This part looks for the biaxial strain in the (0001) plane that gives Mg4Zn3O7 (R-3m) a density of 4.96 g/cm³, within 0.01 g/cm³. All runs use PBE in the unnamed plane-wave code. The settings we can compute are limited to -1.2, 0, +1.2 and +2.4 %.

To begin with, we calculate at 0 % and get 4.88 g/cm³.

The value so far is too low. Since stretching a crystal usually lowers its density, the next setting to try is -1.2 %, which gave 4.97 g/cm³.

That is inside the tolerance for a target of 4.96 g/cm³, so we stop after two runs.

If we interpolate between the runs, the value of exactly 4.96 g/cm³ lies at about -1.07 %.